### Adjusting the biaxial strain in the (110) plane to reach a set strain normal to the plane in HfC (rock salt)

We sought the biaxial strain in the (110) plane at which the strain normal to the plane of HfC (rock salt) reaches -0.9 % to within 0.1 %, using r2SCAN calculations in VASP. Runs are available at -3, -1.5, +1.5 and +3 % and at no other settings.

The first calculation, at -3 %, gave 1.5 %. The value obtained so far was too high. Since a crystal that is stretched in a plane usually gets thinner across it, the next run used +1.5 %, which gave -0.7 %. The value moved towards the target without reaching it. A further calculation at +3 % returned -1.3 %. No setting met the tolerance. The target of -0.9 % lies between the results for +1.5 % and +3 %, which are neighbouring settings, but neither result is close enough. The nearer of the two is +1.5 %, with -0.7 %, and linear interpolation between them places the target at about +2.0 %.